Choice of strain along [100] under uniaxial stress for a target volume per atom of VMoGe4 (P2_1/m)

Target: a volume per atom of 15.089 Å³ for VMoGe4 (P2_1/m), within 0.010 Å³. The strain along [100] under uniaxial stress is varied, and each run is calculated with PBEsol in GPAW 26.7.0. Results can be obtained for -3, -2, -1 and 0 %, but not for intermediate or other settings.

The first run, at 0 %, gives 15.225 Å³. Because stretching a crystal usually gives it more volume, a value that is too high points to the next setting, -2 %. It gives 15.088 Å³. The result is within tolerance, which ends the search after two runs.